### Matching a wanted ionisation energy among films with (010) faces

We have 10 films with (010) faces and want one with an ionisation energy of 4.85 eV, allowing 0.08 eV. Calculations with HSEsol in VASP are made for one candidate at a time. Before these calculations, the structures were relaxed with a different method, PBEsol. Earlier calculations give the following values of band gap for the candidates.

```
candidate	crystal structure	film	band gap (eV)
Sn2Sb2Te5(010)	Cm	6.2 Å	0.779
Si2Ge3Sn(010)	Imm2	18.2 Å, H-capped	1.022
Ge2SeS(010)	Cm	7.7 Å	1.247
AlGa3InAs5(010)	Imm2	8.1 Å	1.541
Pb3SeS2(010)	Immm	6.0 Å	1.962
Sc5Al5In10Sb4N16(010)	–	8 Å, Sb at the surface	1.621
RuP2(010)	Pnnm	11.7 Å	1.061
RbHfAgTe3(010)	P2_1/m	8.3 Å	1.808
NaAgH2F4(010)	C2/m	3.5 Å	5.040
Ca2HF3(010)	–	7 Å, H at the surface	5.664
```

Earlier results for films with (010) faces show that those with a larger band gap mostly have a higher ionisation energy. We use this to guide the choice.

Starting with Ca2HF3(010), we obtain 6.60 eV. Since we are above the target, we choose a crystal with a smaller band gap. Pb3SeS2(010), at 1.962 eV, gives 4.81 eV. The search is finished, since this crystal comes close enough to 4.85 eV. It took two runs.